We want the strain along [111] under uniaxial stress at which InSb (zinc blende) has a mean nearest-neighbour distance of 2.8554 Å, within 0.0010 Å. The calculations for this are done with PBE+D3 in CP2K 2026.2. We can only run the calculations at the following settings: -1, -0.5, 0, +0.5 and +1 %. Values in between are not available.

We start at 0 % and get 2.8586 Å.

The value so far is too high. Since stretching a crystal usually moves its atoms apart, the next run uses -0.5 %, and it gives 2.8535 Å. Between -0.5 % and 0 % there are no other settings to try, and the target of 2.8554 Å falls between their results. Neither result is within the tolerance, though. The best we have is -0.5 %, at 2.8535 Å. A straight-line estimate puts the target at about -0.31 %.